The question addressed here is at which biaxial strain in the (001) plane the mean nearest-neighbour distance of Mg3TeC (Pm-3m) reaches 2.4402 Å, within 0.0010 Å. It is answered by PET-OMat-S calculations in UPET 0.3.1. The available runs are restricted to -1.6, -0.8, 0, +0.8 and +1.6 %, and no intermediate settings can be computed.

Starting at 0 %, the calculation returns 2.4332 Å. The current value is too low. It is known that stretching a crystal usually moves its atoms apart. The search therefore moves to +0.8 %, which yields 2.4366 Å. From a linear estimate based on the last two runs, the target lies at about +1.65 %. The next run is therefore made at +1.6 %, the nearest available setting, and gives 2.4401 Å. The result is within the tolerance, so the search is complete after three runs.

The runs described above are listed below in the order in which they were performed.

```json
[
  {"strain (%)": 0, "mean nearest-neighbour distance (Å)": 2.4332},
  {"strain (%)": 0.8, "mean nearest-neighbour distance (Å)": 2.4366},
  {"strain (%)": 1.6, "mean nearest-neighbour distance (Å)": 2.4401}
]
```